Candidates are drawn from 11 films with (11-20) faces, and for each in turn the ionisation energy is calculated with LDA in CP2K 2026.2. The aim is a value of 6.12 eV, within 0.06 eV. The crystal structures had previously been relaxed with PBE. For each candidate, the band gap has already been calculated. The values are as follows.

```
candidate          crystal structure             film  band gap (eV)
ZnCdSe2(11-20)                   R3m            4.2 Å          2.091
In5As4N(11-20)                   R3m            6.3 Å          0.419
MgCdSe2(11-20)                  P3m1            8.6 Å          1.901
MgZnO2(11-20)                   P3m1            4.9 Å          2.025
Si2Ge3Sn(11-20)                 P3m1  6.2 Å, H-capped          1.280
MgZnSeS(11-20)                  P3m1           10.1 Å          2.220
GaAlN2(11-20)                   R-3m            8.9 Å          0.390
Al2Ga2AsP3(11-20)                R3m            9.8 Å          0.915
YSc2AlN4(11-20)                  R3m            4.8 Å          1.186
Al3Ga2As5(11-20)                 R3m            4.1 Å          1.773
Al5SbAs3P(11-20)                 R3m            8.2 Å          0.957
```

The choice is guided by earlier results for films with (11-20) faces, in which a larger band gap is mostly accompanied by a higher ionisation energy.

The first calculation, for Al5SbAs3P(11-20), yields 5.27 eV. The result falls short of the target. The next candidate is therefore Al3Ga2As5(11-20), whose band gap is larger at 1.773 eV, and it yields 5.54 eV. With the result below the target, MgZnSeS(11-20) follows, having a band gap of 2.220 eV, which is larger. Its result is 6.12 eV. With the target of 6.12 eV met within the tolerance, the search ends here, after three runs, with this crystal.